Finding the share of Cl replaced by F that gives KCl (rock salt) a target bulk modulus

The task is to find the share of Cl replaced by F at which KCl (rock salt) has a bulk modulus of 18.19 GPa, to within 0.60 GPa. The calculations use PBEsol in VASP 6.6.1. We can only run the calculation at the following settings: 0, 25, 75 and 100 %.

The first run, at 25 %, gives 20.18 GPa.

Too high. With only one point we do not yet know which way to move, so we run at 75 % and get 26.11 GPa.

A straight line through the last two runs reaches the target at about 8 %. The nearest setting available is 0 %, and it gives 18.58 GPa.

This matches the target of 18.19 GPa within the tolerance, so the search stops after three runs.

For reference, all of these runs are collected here in the order they were carried out.

```
share replaced (%)  bulk modulus (GPa)
25                               20.18
75                               26.11
0                                18.58
```